At which biaxial strain in the (110) plane does the density of SiC (zinc blende) come to 3.11 g/cm³, within 0.01 g/cm³? We answer this with calculations using EDIP in LAMMPS 22 Jul 2025. Runs are possible only at 0, +0.75, +1.5 and +2.25 %, and the search therefore stays within this set.

We begin with a run at +0.75 %. It gives 3.17 g/cm³. The current value is too high. Since stretching a crystal usually lowers its density, the search moves to +2.25 %, which gives 3.11 g/cm³. This lies within the tolerance, and the search ends after two runs.